Using r2SCAN in the unnamed code, we look for the share of Te replaced by Se that brings the maximum zone-centre vibration frequency of CdTe (zinc blende) to 162 cm⁻¹, within 2 cm⁻¹. We're limited here, because the only settings available for a run are 0, 25, 50, 75 and 100 %.

We start at 100 %, which gives 179 cm⁻¹. The first run lay at the limit of the available settings, and its value is too high. Of the settings left, 75 % is taken next. The result is 173 cm⁻¹. A straight line through the last two runs reaches the target at about 29 %. The nearest setting we can use is 25 %, and it gives 161 cm⁻¹. That is within the tolerance of the target, so the search stops here.